The question is which share of Zr replaced by Hf gives ZrC (rock salt) a Young's modulus of 363 GPa, to within 2 GPa, and it is answered by PET-OMAD-S calculations in UPET 0.3.1. Here the available settings are 0, 25, 50, 75 and 100 %, and results exist for no others.

At 100 %, the first run gives a value of 389 GPa. We started at one end of the available settings, and the value there is too high. Only the settings on the opposite side can help, so the next run uses 50 % and yields 363 GPa. This meets the target of 363 GPa within the tolerance, which ends the search.